# Adjusting strain along [1-100] under uniaxial stress to reach a target density for NbWMo2Se8 (P-6m2)

Using rev-vdW-DF2 in VASP, I search for the strain along [1-100] under uniaxial stress that gives NbWMo2Se8 (P-6m2) a density of 7.319 g/cm³, with a tolerance of 0.006 g/cm³. Calculations can be run at -1.5, -0.75, 0, +0.75 and +1.5 %, but not at values in between or beyond these.

The first run, at +0.75 %, gives 7.268 g/cm³. At this point the result was too low. It is known that stretching a crystal usually lowers its density, so the next run used 0 % and gave 7.301 g/cm³. The straight line through the last two results crosses the target at about -0.41 %. At the nearest setting, -0.75 %, I get 7.331 g/cm³. The search ends without a match. The target of 7.319 g/cm³ lies between the results for -0.75 % and 0 %, two neighbouring settings, but neither result is within the tolerance. The closest is -0.75 %, with 7.331 g/cm³. A straight line between the two results reaches the target at about -0.45 %.